PET-OMat-S+D3(BJ) calculations in UPET are used to find the biaxial strain in the (100) plane that gives HfPtSe4 (P2/m) a volume per atom of 22.97 Å³. A result within 0.06 Å³ counts as a match. No setting other than -3, -1.5, 0, +1.5 and +3 % is open for a run.

First run: 22.62 Å³ at 0 %. A value that is too low calls for a change of setting. It is known that stretching a crystal usually gives it more volume. This points to +3 %. With +3 %, the value is 23.18 Å³.

A straight line through the last two runs reaches the target at about +1.9 %. The nearest available setting is +1.5 %. It gives 22.93 Å³. That is within the allowed distance from 22.97 Å³. The search is complete.